# Search over biaxial strain in the (11-20) plane for a chosen Fermi velocity of TiVC2 (R-3m)

I looked for the biaxial strain in the (11-20) plane that gives TiVC2 (R-3m) a Fermi velocity of 4.149 ×10⁵ m/s, allowing 0.020 ×10⁵ m/s either way. The calculations use PBE in VASP. The available runs cover -2, -1, 0, +1 and +2 % and nothing in between.

Starting at 0 %, I obtain 4.044 ×10⁵ m/s. Since the result is too low and one point gives no direction, I add a run at −1 %. It gives 4.100 ×10⁵ m/s. From a straight line through the last two runs I expect the target near −1.9 %, so I go to −2 %, the closest available. The result is 4.147 ×10⁵ m/s. So the answer is −2 %, where the value is 4.147 ×10⁵ m/s, close enough to 4.149 ×10⁵ m/s. I needed three runs.